This search looks among 15 films that contain bromine for one with an ionisation energy of 5.458 eV, within 0.090 eV. Candidates are calculated one by one with PBEsol in VASP 6.6.1. Earlier calculations give the band gap of each candidate. The table lists these values.

| candidate | crystal structure | film | band gap (eV) |
|---|---|---|---|
| GaAgAsBr(010) | Cc | 4.2 Å | 2.146 |
| LiAlBr4(100) | Cmmm | 8.4 Å | 1.477 |
| Ca2SbBr(11-20) | P-6m2 | 5.3 Å | 1.482 |
| Li4BrCl3(010) | C2/m | 7.3 Å | 4.859 |
| K2SBr2O5(11-20) | – | 12 Å, S at the surface | 3.144 |
| Ca3Br2F4(111) | – | 9 Å, Br at the surface | 4.332 |
| CuAgBr2(11-20) | R3m | 8.1 Å | 0.988 |
| MgInBr3(001) | Pnma | 22.7 Å | 1.695 |
| RbBr(001) | rock salt | 17.0 Å | 4.234 |
| MgSn2Br6(10-10) | P-31m | 12.3 Å | 2.012 |
| CsKBr2(11-20) | P-3m1 | 9.4 Å | 4.056 |
| Cu5Br2Cl3(110) | – | 9 Å, Br at the surface | 1.073 |
| Rb2Ag5Br7(110) | – | 14 Å, Rb at the surface | 0.853 |
| Rb3I2Br(110) | P4/mmm | 9.1 Å | 3.284 |
| CsCdBr3(10-10) | P6_3/mmc | 13.2 Å | 3.015 |

Earlier results for films that contain bromine show a trend. Those with a larger band gap mostly have a higher ionisation energy. We use this to guide the choice.

First, GaAgAsBr(010) is calculated. The result is 5.694 eV.

Since the value is too high, we move to a smaller band gap. The candidate is MgSn2Br6(10-10) (2.012 eV), which gives 5.978 eV.

This goes against the rule of thumb. MgSn2Br6(10-10) moved the result away from the target, so other factors besides the band gap matter. The search continues. Since the value is too high, we move to a smaller band gap. The candidate is LiAlBr4(100) (1.477 eV), which gives 6.180 eV.

Against the rule of thumb, LiAlBr4(100) gives a value further from the target. The band gap does not tell the whole story. We continue. Since the value is too high, we move to a smaller band gap. The candidate is CuAgBr2(11-20) (0.988 eV), which gives 5.486 eV.

This is the crystal we were looking for. No more candidates are needed.